This workflow searches for the biaxial strain in the (0001) plane that brings the minimum direct gap of AlGaAsP (P3m1) to 1.899 eV (tolerance 0.020 eV). Each run is an HSE06@PBE calculation in GPAW 26.7.0. These calculations start from structures that had already been relaxed with PBEsol. The workflow supports runs at the following settings only: -1, -0.5, 0, +0.5 and +1 %.

Starting at −1 % gives a value of 2.138 eV. The first run used a setting at the end of the available range, and its result was too high. Only settings on one side therefore remain, and the next to try is 0 %, which gives 1.977 eV.

The last two runs, joined by a straight line, point to about +0.48 %. Running at the nearest available setting, +0.5 %, gives 1.893 eV. With this value inside the tolerance, the workflow finishes.